Target electron affinity: a search through sheets that contain selenium

Task: find which of 12 sheets that contain selenium had an electron affinity of 4.61 eV, within 0.05 eV. The electron affinity was calculated with HSE06@PBE in GPAW 26.7.0, one candidate at a time. The calculations started from structures already relaxed with r2SCAN+D3(BJ).

Values of band gap from earlier calculations, one per candidate:

| candidate | form | band gap (eV) |
|---|---|---|
| Ga2SeS | single layer | 3.113 |
| ZrHf2Se6 | single layer | 1.401 |
| GaIn2Se3 | single layer | 2.453 |
| Hf4Se3S5 | single layer | 1.752 |
| W2TeSe3 | 2 layers | 1.666 |
| WMo2Se6 | single layer | 1.968 |
| Hf3Se5S | 2 layers | 1.451 |
| In2Se3 | 2 layers | 1.519 |
| Sn4TeSe4S3 | single layer | 1.343 |
| AlSe | 5 layers | 1.982 |
| GaSe | 4 layers | 1.984 |
| Ga3In3Se4S2 | single layer | 2.419 |

Previous results for sheets that contain selenium had shown that the electron affinity was mostly smaller where the band gap was larger. This was used to pick candidates. Started with WMo2Se6, which gave 3.40 eV. To bring the value up toward the target, a smaller band gap was tried: Sn4TeSe4S3, at 1.343 eV, which gave 5.06 eV. Fitting a straight line to the last two results pointed to a band gap of about 1.512 eV. Next was In2Se3, with 1.519 eV, the nearest available. Result: 4.35 eV. A straight line through the last two results put the target at a band gap of about 1.455 eV. Of those left, Hf3Se5S came nearest (1.451 eV) and gave 4.64 eV. Its result lay within the tolerance, so this was the crystal looked for. The search ended after four runs.